The target is a volume per atom of 15.7 Å³ for CaF2 (fluorite), to within 0.2 Å³. Runs with r2SCAN in the unnamed code at different values of the share of Ca replaced by Pb are used to locate it. The calculations are restricted to the following settings: 0, 25, 50, 75 and 100 %.

A first calculation at 100 % gives a value of 17.3 Å³. The starting setting was at one end of the range, and the value it produced is too high. This leaves only settings on one side to try. We therefore continue with 50 %, which yields 15.3 Å³. The target lies between the results at 50 % and 100 %, so the next run is at 75 %, between them. It gives 16.3 Å³. Since the settings 50 % and 75 % are neighbours and their results bracket the target of 15.7 Å³ without either falling within the tolerance, no available setting satisfies the requirement. The closest is 50 %, which gives 15.3 Å³. A straight-line estimate puts the target at about 60 %.